Here we ask which of 12 crystals of three elements comes within 0.040 Å of a mean nearest-neighbour distance of 2.056 Å. Calculations with SevenNet-0 in SevenNet are run for one candidate after another. The following table gives the known mean atomic mass for every candidate.

\begin{tabular}{lrr}
\hline
candidate & structure & mean atomic mass (u) \\
\hline
ZrVF6 & Fm-3m & 32.02 \\
Cd3HgTe4 & R3m & 131.03 \\
ScAuO2 & R-3m & 68.48 \\
Ag3NO4 & P-43n & 50.20 \\
SrZrO3 & I4/mcm & 45.37 \\
CoNiPt & P3m1 & 104.24 \\
TaCrN2 & P4/mmm & 65.24 \\
IrMoO5 & Amm2 & 52.60 \\
CrCdSe2 & R3m & 80.59 \\
AlSbO4 & P3\_121 & 35.46 \\
Rb2PtC2 & P-3m1 & 78.01 \\
Ca2SeS & P-6m2 & 47.80 \\
\hline
\end{tabular}

Earlier results show that, for crystals of three elements, the mean nearest-neighbour distance is mostly larger where the mean atomic mass is higher. This is the rule we use to pick candidates.

1. Starting with CrCdSe2, we find a mean nearest-neighbour distance of 2.565 Å.
2. The value lies above the target, so we turn to SrZrO3, whose mean atomic mass of 45.37 u is lower. It comes out at 2.220 Å.
3. Too high. The next candidate should have a lower mean atomic mass, so we pick ZrVF6, with 32.02 u, and get 2.050 Å.

With that, this crystal meets the target of 2.056 Å, and no further candidates need checking.